To find the share of Cl replaced by I that gives Cs4GeSnCl12 (R-3m) a band gap of 0.87 eV within 0.10 eV, I ran r2SCAN calculations in the unnamed plane-wave code. Settings other than 0, 8.3, 58.3 and 91.7 % cannot be run.

The first run, at 91.7 %, gives 0.24 eV.

With the first run at the limit of the range giving a value that was too low, every remaining setting lies on one side of it. Next in line was 58.3 %, which gave 0.85 eV. This meets the target of 0.87 eV within the tolerance, and the search stops after two runs.